# Finding a crystal with a target bulk modulus among crystals that contain indium

I ask which of 11 crystals that contain indium has a bulk modulus of 40 GPa, within 5 GPa, and calculate the bulk modulus one candidate at a time with PET-OMat-S+D3(BJ) in UPET.

The mean nearest-neighbour distance of each candidate is known from earlier calculations and is listed in the table below.

| candidate | structure | mean nearest-neighbour distance (Å) |
|---|---|---|
| In4Sb2AsP | Pm | 2.66 |
| ScAlInN3 | P2_1 | 1.97 |
| ScIn2N3 | Cmc2_1 | 2.12 |
| GaIn5Te2Se4 | Cm | 2.67 |
| AlIn4Sb3As2 | R3m | 2.68 |
| In3Se2S | Cm | 2.60 |
| In2AsP | P3m1 | 2.58 |
| In3AsP2 | Cm | 2.57 |
| ScInN2 | Pmmn | 2.25 |
| AlInSbAs | P3m1 | 2.61 |
| Al5In3Sb4As2P2 | Cm | 2.52 |

Among crystals that contain indium, a larger mean nearest-neighbour distance has mostly gone with a lower bulk modulus in earlier results, and I rely on this to choose among the candidates.

1. I begin with In3AsP2 and find a bulk modulus of 61 GPa.
2. Since the value is too high, the next candidate should have a larger mean nearest-neighbour distance. I take GaIn5Te2Se4 (2.67 Å), which yields 26 GPa.
3. Following a straight line through the last two results, the target should lie near a mean nearest-neighbour distance of 2.63 Å. The closest remaining candidate, AlInSbAs at 2.61 Å, gives 53 GPa.
4. Drawing a straight line through the two most recent results, I place the target at a mean nearest-neighbour distance of about 2.64 Å. Among those left, In4Sb2AsP (2.66 Å) lies nearest and gives 48 GPa.

I conclude the search after four runs without finding the wanted crystal. The search rule, together with the computed values, places the required mean nearest-neighbour distance between 2.66 Å and 2.67 Å, and none of the candidates not yet tried lies there. Of all results, the value for In4Sb2AsP, 48 GPa, came closest.